## The volume per atom of crystals that contain lanthanum: looking for a match

We search 11 crystals that contain lanthanum for a volume per atom of 17.9 Å³, allowing 0.6 Å³ either way. One candidate at a time, the volume per atom is calculated with PET-OMat-S in UPET. The table below lists the mean atomic mass of each candidate, which is already known.

| candidate | structure | mean atomic mass (u) |
|---|---|---|
| La2AlGaO6 | P4/mmm | 47.1 |
| LaGa4In2 | Cmm2 | 92.5 |
| La3MnAl2O9 | P4/mmm | 44.6 |
| La2Pt2SiGe | Imm2 | 128.1 |
| LaMnPb2 | I4/mmm | 152.1 |
| LaWAs3 | R-3c | 109.5 |
| LaMnCoGe2 | I-4m2 | 79.6 |
| La2CrAlO6 | R-3 | 45.3 |
| LaZrGa2Pb2 | Amm2 | 130.7 |
| La2MgAu2Sn | P3m1 | 135.8 |
| NaLaW2Se8 | I-4 | 96.8 |

For crystals that contain lanthanum, earlier results point to a simple trend: the mean atomic mass and the volume per atom tend to rise together, so a higher mean atomic mass mostly means a larger volume per atom. That trend guides our choice.

Starting with La2Pt2SiGe, we find a volume per atom of 22.9 Å³. Too high. The next candidate should have a lower mean atomic mass, so we pick NaLaW2Se8, with 96.8 u, and get 28.8 Å³. With NaLaW2Se8 we ended up further from the target, contrary to the rule of thumb. Clearly mean atomic mass does not decide everything, and we continue. We are too high, which points to a crystal with a lower mean atomic mass. With 45.3 u, La2CrAlO6 fits, and it gives 11.7 Å³. That is too low, so next we take a crystal with a higher mean atomic mass: LaMnCoGe2, whose mean atomic mass is 79.6 u. It gives 18.0 Å³. After four runs, we have our answer: LaMnCoGe2, with 18.0 Å³.